Finding the share of Al replaced by Ga that gives Al4CO4 (Cmc2_1) a chosen density

At what share of Al replaced by Ga does the density of Al4CO4 (Cmc2_1) come to 3.77 g/cm³, within 0.10 g/cm³? I answered this with MACE-MPA-0 calculations in MACE 0.3.16. For this part of the report, the only settings that could be modelled were 0, 37.5, 50, 87.5 and 100 %.

Starting at 100 % gives a value of 4.66 g/cm³. The first run used the setting at one end of the available range, and the value it gave was too high. This meant that only the settings on one side of it were left to try, so the next run used 50 %, which gave 3.76 g/cm³. Since this is within the tolerance, the search stopped at this point, having taken two runs.